Finding the share of S replaced by Te at which Zn2SeS (P-4m2) reaches a wanted volume per atom

For Zn2SeS (P-4m2), we ask which share of S replaced by Te gives a volume per atom of 24.124 Å³, with a tolerance of 0.200 Å³, and answer it with PBE+D3 runs in CP2K. Runs can be performed at 0, 33.3, 66.7 and 100 %, but not at any intermediate setting.

We start at 33.3 %, which gives 22.594 Å³. The result falls short of the target, and with one point the direction is unclear. At 66.7 % we obtain 24.178 Å³. This lies within the tolerance, which completes the search. To hit 24.124 Å³ exactly, interpolation suggests a setting of about 65.6 %.